I want to know at which biaxial strain in the (001) plane the volume per atom of Al7GaAs8 (P-4m2) comes to 24.331 Å³, within 0.040 Å³. To find out, I run PBE calculations in GPAW. The settings at which I am able to carry out runs are 0, +1, +2 and +3 %.

My first run is at 0 %. The result is 23.637 Å³.

My result is too low at this point. Since stretching a crystal usually gives it more volume, the next setting should be +1 %. It gives 23.884 Å³.

A linear estimate based on the last two runs gives about +2.8 %. Since +3 % is the nearest setting available, I run it and find 24.348 Å³.

That meets the tolerance, and the search is complete.